Reaching a target basal-plane phonon-limited resistivity at 300 K for LaMg (CsCl type) by varying the strain along [001] under uniaxial stress

Using the unnamed code with r2SCAN, we search for the strain along [001] under uniaxial stress at which the basal-plane phonon-limited resistivity at 300 K of LaMg (CsCl type) comes to 59.42 μΩ cm within 0.30 μΩ cm. We can run calculations at -2, -1, +1 and +2 %, and at no other settings.

A first calculation at +1 % yields 62.01 μΩ cm. The result lies above the target. To learn which way to go, we add a run at +2 %, which gives 63.27 μΩ cm. A linear estimate through the two most recent results points to about −1.1 %. At −1 %, the nearest setting available, we get 59.94 μΩ cm. Going the right way, but not yet far enough, we take the next run at −2 % and obtain 58.45 μΩ cm. The target of 59.42 μΩ cm falls in the gap between two neighbouring settings, −2 % and −1 %. Since neither result is within the tolerance, there is no setting to report. The best available is −1 %, which gives 59.94 μΩ cm, and a linear estimate between the two places the target at about −1.3 %.